Out of 16 crystals that contain aluminium, I want one whose volume per atom comes to 17.33 Å³ within 0.70 Å³. The calculations use PBEsol in VASP, and I do them for one candidate at a time. The mean atomic mass is already known for every candidate and is listed below.

| candidate | structure | mean atomic mass (u) |
|---|---|---|
| Al2In2BiAs3 | R3m | 89.67 |
| La2Al3In | Pmm2 | 78.93 |
| ScAlIn2N4 | C2/m | 44.70 |
| Ti2TaAl5 | P4/mmm | 51.45 |
| ZrHf2Al3Ni3 | Amm2 | 78.36 |
| Al2Pt | antifluorite | 83.01 |
| Al5GaN6 | R3 | 24.06 |
| AlCoNiRh | I-4m2 | 61.88 |
| AlIn6Sb5As2 | R3m | 105.32 |
| NaAlO2 | R-3m | 20.49 |
| TaAl3Co6Ni2 | Pmm2 | 61.07 |
| AlCuAg | P3m1 | 66.13 |
| LiAlSe2 | Pna2_1 | 47.97 |
| AlNi | WC type | 42.84 |
| Al4Ni3Pt | Pm | 59.89 |
| ScAlAsP | Pmn2_1 | 44.46 |

Among crystals that contain aluminium, a higher mean atomic mass has mostly gone with a larger volume per atom in earlier results, so I chose the next candidate on that basis.

1. The first calculation, for Al2In2BiAs3, gives a volume per atom of 27.55 Å³.
2. That is too high, so the next candidate should have a lower mean atomic mass. I chose Ti2TaAl5, whose mean atomic mass is 51.45 u. It gives 15.76 Å³.
3. A straight line through the last two points gives a target mean atomic mass of roughly 56.54 u. Among those left, Al4Ni3Pt is closest at 59.89 u, and its result is 12.64 Å³.
4. Contrary to the rule, Al4Ni3Pt ends up further from the target. Mean atomic mass does not decide everything, and the search goes on. Since the result is below the target, I picked a crystal with a higher mean atomic mass: ZrHf2Al3Ni3, at 78.36 u. It gives 15.33 Å³.
5. A straight line through the last two results puts the target at a mean atomic mass of about 92.09 u. Of the remaining candidates, Al2Pt comes nearest (83.01 u), and it gives 17.08 Å³.

This crystal meets the criterion, so I stopped after five runs.